We determine the biaxial strain in the (010) plane for which the density of Si7GeSn2 (Cm) equals 3.651 g/cm³ within 0.010 g/cm³, and we do so by running PBE calculations in VASP 6.6.1. We can only run the calculations at -2, -1, 0, +1 and +2 %.

The first run, at 0 %, gives 3.596 g/cm³.
The current value is too low, and stretching a crystal usually lowers its density. The next setting is therefore −1 %. It returns 3.651 g/cm³.
This lies within the tolerance of the target, so the search ends after two runs.